Finding the strain along [100] under uniaxial stress at which InAlSb2 (P-4m2) attains a chosen uniaxial stress

The aim here is to find at which strain along [100] under uniaxial stress the uniaxial stress of InAlSb2 (P-4m2) comes to 0.293 GPa, within 0.060 GPa. I answer this with PBE calculations in GPAW 26.7.0. Calculations can be carried out only at the following settings: -1, -0.5, +0.5 and +1 %.

The initial calculation at +1 % resulted in 0.630 GPa. Given that more stretching needs more tensile stress, and that the value so far was too high, the appropriate next setting was -0.5 %. At this setting I found -0.327 GPa. From a linear estimate through the last two points, the target should lie at roughly +0.47 %. I chose +0.5 % as the nearest available setting, which gave 0.318 GPa. With this value inside the tolerance, I stopped the search after three runs in total.